**Finding the biaxial strain in the (001) plane for a set minimum direct gap in Al7GaAs8 (P-4m2)**

Here, PBE calculations in GPAW 26.7.0 locate the biaxial strain in the (001) plane that gives Al7GaAs8 (P-4m2) a minimum direct gap of 1.25 eV to within 0.03 eV. Runs are possible at 0, +1, +2 and +3 % only.

At +1 %, the first calculation gives 1.33 eV. That exceeds the target. To learn which way to go, a second run at +3 % follows and returns 1.06 eV. The last two runs, joined by a straight line, point to about +1.6 %. The search takes +2 %, the nearest available, and obtains 1.20 eV. The search ends without a match. The results for +1 % and +2 %, two adjacent settings, enclose 1.25 eV but both miss the tolerance. Of the two, +2 % comes closest with 1.20 eV. Interpolating linearly between them gives an estimate of about +1.6 %.